## The ionisation energy of Li2O (Pnma) as a function of thickness of a film with (001) faces

At which thickness of a film with (001) faces does the ionisation energy of Li2O (Pnma) reach 4.755 eV, within 0.008 eV? This is answered by calculations with HSE06 in the unnamed code. The setting can take only the values 5.8, 8.7, 11.7 and 14.6 Å, and each run uses one of these.

The search starts at 8.7 Å. The result there is 4.679 eV.

The value is below the target. Since a single point gives no direction, a second run follows at 14.6 Å. It gives 4.757 eV.

This is within the tolerance, so the search ends.